At what pressure does the lattice parameter a of TiO2 (I4_1/amd) come to 3.7796 Å (within 0.0020 Å)? To find out, we ran PBE calculations in VASP. Runs can only be done at the following settings: 0, 4, 8 and 12 GPa.

The first result, at 0 GPa, is 3.8026 Å.

We know that pressure usually shortens the lattice parameters. With the current value too high, that points toward 8 GPa, which comes out at 3.7786 Å.

The target of 3.7796 Å is met within the tolerance, and the search ends here.

Interpolated between the runs, exactly 3.7796 Å falls at about 7.67 GPa.